Choosing the biaxial strain in the (0001) plane that gives GaIn3Te2Se2 (P3m1) a wanted volume per atom

The task is to find the biaxial strain in the (0001) plane that gives GaIn3Te2Se2 (P3m1) a volume per atom of 31.664 Å³. The result may differ from the target by 0.050 Å³. Each run uses PBE+D3(BJ) in GPAW. Runs can be carried out at 0, +1, +2 and +3 % and at no other settings.

We begin with a run at +2 %. This gives 31.317 Å³.

The current value is too low. From physics, stretching a crystal usually gives it more volume. The search therefore moves to +3 %. This run gives 31.654 Å³.

This is within the tolerance of the target. The search stops here.